The aim here is a minimum direct gap of 3.754 eV for Li3SbO4 (I4/mmm), to within 0.010 eV, by adjusting the biaxial strain in the (001) plane. Each trial is a calculation with HSEsol in the unnamed code. The atomic positions and cell shapes come from an earlier relaxation with PBEsol, a different method from the one used for the values themselves. It helps to keep in mind that the calculations cover just 0, +0.8, +1.6 and +2.4 %, and nothing beyond these settings.

The first run, at 0 %, gives 3.919 eV.
The first run already used a setting at one end of the available range, and its result came out too high. That leaves only settings on one side to try, so the next run uses +1.6 %. It gives 3.753 eV.
With this, the target of 3.754 eV is met within the tolerance, and no further runs are needed.